The aim is the pressure at which BaTiO3 (cubic perovskite) has a band gap of 1.81 eV, to within 0.01 eV. Calculations use PBEsol in FLEUR. The crystal structures were relaxed beforehand with r2SCAN. The choice is limited to 0, 4, 8, 12 and 16 GPa, since calculations are possible at these settings and at no others.

A first run at 0 GPa yields 1.77 eV. The first run used the setting at one end of the range, and its result was too low. Only settings on one side remain, so the next run used 8 GPa, which gave 1.85 eV. By a straight line through the last two runs, the target lies at about 4.0 GPa. Taking the nearest setting, 4 GPa, the result is 1.81 eV. That result is within the tolerance, and the search stops after three runs.